A density of states near the Fermi level of 0.97 states/eV per atom is wanted, within 0.03 states/eV per atom. The candidates are 15 films that contain titanium. Each is calculated in turn, with PBEsol in Quantum ESPRESSO.

Values of mean nearest-neighbour distance from earlier calculations are available for all candidates. They are shown here.

```
candidate,crystal structure,film,mean nearest-neighbour distance (Å)
Ti4CN3(010),C2/m,7.5 Å,2.022
TiPtSi2(010),–,"11 Å, Si at the surface",2.496
ZrTiSi2(010),Pmn2_1,13.4 Å,2.501
HfTiSi4(001),P2/c,12.1 Å,2.524
TiMo2(010),P2_1/m,11.0 Å,2.618
TiNb3Al2Ru6(10-10),P-3m1,11.3 Å,2.557
TiNbN2(11-20),P-6m2,7.3 Å,2.057
Ti4Al2CN(10-10),P-3m1,10.4 Å,2.225
TiSi(100),Cmmm,9.0 Å,2.613
Ti3Pb(0001),P6_3/mmc,7.1 Å,2.848
Ba2TiNbS6(10-10),P-3m1,11.7 Å,2.552
Ti2N(001),I4_1/amd,4.4 Å,2.076
Ti3Co2NiSi3(110),Amm2,5.2 Å,2.290
TiO(11-20),WC type,8.4 Å,2.065
Ti3CN2(001),Immm,4.5 Å,2.065
```

Among films that contain titanium, a larger mean nearest-neighbour distance has mostly been found together with a higher density of states near the Fermi level. The choice of candidates is guided by this.

A first calculation is made for TiO(11-20). It gives 0.76 states/eV per atom. The value is too low. The next candidate, Ti4Al2CN(10-10), has a larger mean nearest-neighbour distance (2.225 Å). For it, 0.71 states/eV per atom is obtained. Against the rule of thumb, Ti4Al2CN(10-10) led away from the target. Clearly, the mean nearest-neighbour distance does not decide everything. Further candidates are tried. As the value falls short of the target, a crystal with a larger mean nearest-neighbour distance is chosen next. This is Ti3Co2NiSi3(110), at 2.290 Å, and the result is 0.96 states/eV per atom. This crystal is accordingly the one looked for, and no further crystals are examined.